Using GPAW with PBEsol, we screen 14 crystals of space group C2 one by one for a band gap of 0.954 eV within 0.100 eV.

Earlier calculations give the mean nearest-neighbour distance of each candidate:

```
candidate      mean nearest-neighbour distance (Å)
CuPt                                         2.639
Al2Ga2CdHgTe8                                2.659
Zn2Sn2SbP3                                   2.432
Si5SnC6                                      1.907
Mo3Si4Ge2                                    2.567
LaYAg2W4O16                                  1.910
Ta2Nb2AsP3                                   2.523
SiSnSe4                                      2.354
CO2                                          1.386
V4Pd5Pt3                                     2.654
KCrAs2O7                                     1.819
HfSnSe2S2                                    2.439
V2Si3Ge                                      2.484
TiNbSi3Ge                                    2.560
```

The choice is guided by earlier results for crystals of space group C2: those with a larger mean nearest-neighbour distance mostly have a smaller band gap.

1. The calculation begins with LaYAg2W4O16 and yields 2.752 eV.
2. The value is too high. SiSnSe4, with a larger mean nearest-neighbour distance (2.354 Å), gives 0.947 eV.

This crystal meets the target of 0.954 eV, ending the search after two runs.